Task: find the pressure that brings the change in volume per atom of PtIrRuMo3 (Amm2) to −2.34 %. The result may deviate by 0.20 %. We compute with PBEsol in VASP. Only the following settings can be computed: 4, 8, 12 and 16 GPa.

A run at 4 GPa comes first. It returns −1.24 %. An extreme setting was tried first. The value there is too high. Only one direction is left open. Setting 8 GPa is run next. It yields −2.38 %. −2.38 % is close enough to −2.34 %. The search ends at 8 GPa, after two runs. An interpolation between the runs puts exactly −2.34 % at about 7.86 GPa.